Which share of Ni replaced by Cu gives AlNi (CsCl type) the wanted volume per atom

The goal is the share of Ni replaced by Cu that brings the volume per atom of AlNi (CsCl type) to 12.5 Å³, with a tolerance of 0.1 Å³. The runs use MACE-MPA-0 in MACE 0.3.16. The available runs cover 0, 25, 50, 75 and 100 % and no other settings.

The first run, at 25 %, gives 12.2 Å³.

The first result falls short of the target, but one point does not fix the direction. A run at 50 % gives 12.5 Å³.

The result matches the target of 12.5 Å³ within the tolerance, and the search stops after two runs.